This search seeks the share of Ni replaced by In at which the lattice parameter a of NiBr2 (R-3m) equals 3.72 Å within 0.01 Å, computed with MACE-MPA-0+D3(BJ) in MACE. The accessible settings are restricted to 0, 8.33, 14.29 and 25 %.

The first run, at 0 %, gives 3.62 Å. The opening run at an extreme setting came out too low, which leaves settings on one side only. At 14.29 %, the value is 3.67 Å. The last two results, joined by a straight line, meet the target near 28.6 %. At 25 %, the closest available setting, the value is 3.72 Å. The result lies within tolerance, so the search stops after three runs.